Sought among 11 crystals of two elements: an elastic constant C44 of 23 GPa, within 4 GPa. Candidates are calculated one at a time with PET-OMat-S in UPET.

The mean nearest-neighbour distance of the candidates, from earlier calculations:

| candidate | mean nearest-neighbour distance (Å) |
|---|---|
| Co2W (cubic Laves) | 2.469 |
| AlNi4 (I4/m) | 2.471 |
| Ni6Pt (R-3m) | 2.482 |
| LiZn (CsCl type) | 2.673 |
| NbRh3 (Cu3Au type) | 2.757 |
| Sn3N4 (Fd-3m) | 2.145 |
| CdTe (zinc blende) | 2.870 |
| Ti2N (P-31m) | 2.093 |
| Li3As (P6_3/mmc) | 2.550 |
| Al7Ag (Fm-3m) | 2.865 |
| Co3Ag (P6_3/mmc) | 2.500 |

Among crystals of two elements, those with a larger mean nearest-neighbour distance have mostly had a lower elastic constant C44 in earlier results, which guides the search.

Candidate 1 is Sn3N4, with an elastic constant C44 of 124 GPa.

The result is too high, which points to a larger mean nearest-neighbour distance. The next candidate is therefore LiZn, with a mean nearest-neighbour distance of 2.673 Å, and it gives 43 GPa.

By a straight line through the last two results, the target lies near a mean nearest-neighbour distance of 2.803 Å. NbRh3, at 2.757 Å, comes nearest and gives 172 GPa.

Contrary to the rule of thumb, NbRh3 moved the result away from the target. Something besides mean nearest-neighbour distance matters here. The search goes on. Since the value is too high, we move to a larger mean nearest-neighbour distance. The candidate is CdTe (2.870 Å), which gives 18 GPa.

Linear estimate for mean nearest-neighbour distance: about 2.866 Å. Next Al7Ag, the nearest remaining at 2.865 Å: 22 GPa.

Close enough to 23 GPa, so this is the crystal sought.